### Finding the biaxial strain in the (0001) plane that gives Hf2CN4 (P-3m1) a chosen minimum direct gap

Question: at which biaxial strain in the (0001) plane does the minimum direct gap of Hf2CN4 (P-3m1) reach 4.612 eV, within 0.020 eV? Calculations with r2SCAN0 in the unnamed plane-wave code answer it. The crystal structures were relaxed beforehand with HSE06. The accessible settings are limited to 0, +1, +2 and +3 %.

At 0 % the first run gives 4.828 eV. The value from the first run, taken at an end of the range, is too high. This leaves the settings on one side only, and +1 % comes next, giving 4.712 eV. By a straight line through the last two points, the target lies at about +1.9 %. +2 % is nearest and gives 4.611 eV. This matches the target of 4.612 eV within the tolerance, so the search ends after three runs.

The table lists every run, in order of execution.

| strain (%) | minimum direct gap (eV) |
|---|---|
| 0 | 4.828 |
| 1 | 4.712 |
| 2 | 4.611 |